**Looking through crystals that contain oxygen for the required density**

This search covers 13 crystals that contain oxygen. The target is a density of 9.9 g/cm³, with a tolerance of 0.2 g/cm³, and I calculate the candidates singly with PBEsol in the unnamed plane-wave code. The candidates are listed below with their known values of mean atomic mass.

```
candidate	structure	mean atomic mass (u)
PbO	P4/nmm	111.6
TeO2	P4_12_12	53.2
ZrO2	P2_1/c	41.1
MgSnO3	R-3	38.2
ZrO2	I4_1/amd	41.1
SnO2	Pnnm	50.2
TlGaO2	R-3m	76.5
LiTi2O4	Imm2	23.8
BiBrO	P4/nmm	101.6
Zn2GaInO5	P6_3/mmc	43.9
SrCoO3	cubic perovskite	38.9
HfPbO3	cubic perovskite	86.7
TiO2	CdI2 type	26.6
```

For crystals that contain oxygen, the density is mostly higher where the mean atomic mass is higher, according to earlier results. This guided my choice.

The first candidate is LiTi2O4, with a density of 4.0 g/cm³. The value is too low. So the next pick is BiBrO, whose mean atomic mass is higher, at 101.6 u. It gives 8.0 g/cm³. The value is below the target. I therefore chose PbO, with its higher mean atomic mass of 111.6 u, and got 10.0 g/cm³. This crystal is the one that matches the target of 9.9 g/cm³, so the search is complete.